Which of 11 films that contain cadmium has a work function of 3.801 eV, to within 0.060 eV? To answer this, the work function is calculated for one candidate at a time, with PBEsol in Quantum ESPRESSO 7.5.

Earlier calculations give the mean nearest-neighbour distance for every candidate, as set out in the following table.

```
candidate         crystal structure                    film  mean nearest-neighbour distance (Å)
LiCd(10-10)                    R-3m                   4.3 Å                                2.862
Tl2Cd3Au5(11-20)                  –  8 Å, Tl at the surface                                2.819
CdNiSn2(10-10)                P-3m1                   7.3 Å                                2.571
CdSiAs2(11-20)                  R3m                   6.1 Å                                2.411
Sc4CdPb(11-20)                P-6m2                  10.0 Å                                2.954
Mg2CdAu(110)                Heusler                   7.1 Å                                2.844
ZrCdN2(10-10)                  R-3m                   5.7 Å                                2.030
MgSc2V2Cd(100)                 Cmmm                   7.6 Å                                2.606
LiCdO2(11-20)                  R-3m                   9.6 Å                                2.055
Cd2P3I(001)                    C2/c                  14.7 Å                                2.460
Li3Cd(110)                    Fm-3m                   7.0 Å                                2.755
```

Since earlier results for films that contain cadmium show the work function mostly to be smaller when the mean nearest-neighbour distance is larger, the candidates are chosen with this in mind.

We start with Tl2Cd3Au5(11-20). Its work function is 4.124 eV. That is too high, so the next candidate is a crystal with a larger mean nearest-neighbour distance: Sc4CdPb(11-20), whose mean nearest-neighbour distance is 2.954 Å. It gives 3.760 eV. That matches the target, 3.801 eV, and the search ends here.